# Screening crystals of space group Pm that contain phosphorus for a target formation energy

We look for a crystal among 13 crystals of space group Pm that contain phosphorus whose formation energy is -0.3261 eV/atom, to within 0.0200 eV/atom. Each candidate is calculated in turn with r2SCAN, using VASP 6.6.1.

The following table lists the volume per atom of each candidate, taken from earlier calculations.

| candidate | volume per atom (Å³) |
|---|---|
| Al6Sb5P | 27.857 |
| Al2AsP | 21.630 |
| Al3In5Sb5P3 | 29.180 |
| Ga2AsP | 21.430 |
| B12Bi2SbAs3P6 | 13.886 |
| TaNb3P3N | 14.669 |
| Al3GaAs2P2 | 21.585 |
| In4Sb2AsP | 31.076 |
| In4BiSbP2 | 30.972 |
| Ga3In3Sb5P | 30.330 |
| AlGa2BP2N2 | 13.506 |
| In2AsP | 27.062 |
| In4SbAs2P | 29.391 |

Earlier results for crystals of space group Pm that contain phosphorus show that those with a larger volume per atom mostly have a higher formation energy. This guides the choice of the next candidate.

1. The first candidate is Al3GaAs2P2, and its formation energy comes out as -0.6283 eV/atom.
2. Since the value is too low, the next candidate is In4SbAs2P, with a larger volume per atom of 29.391 Å³. Its result is -0.3127 eV/atom.

It matches the target of -0.3261 eV/atom within the tolerance, and the search stops after two runs.